### The pressure that gives TaNb4Ru5 (P2/m) a chosen lattice parameter a

At what pressure does the lattice parameter a of TaNb4Ru5 (P2/m) come to 6.9000 Å, within a tolerance of 0.0030 Å? Calculations with r2SCAN in VASP are used to find out. Calculations for this entry are available only at 0, 2.5, 5 and 7.5 GPa.

The opening run is made at 0 GPa and comes out at 6.9438 Å.

So far the result is too high. It is known that pressure usually shortens the lattice parameters, so 5 GPa is the natural next step, and it gives 6.9016 Å. The value is close enough to the target of 6.9000 Å, which ends the search after two runs.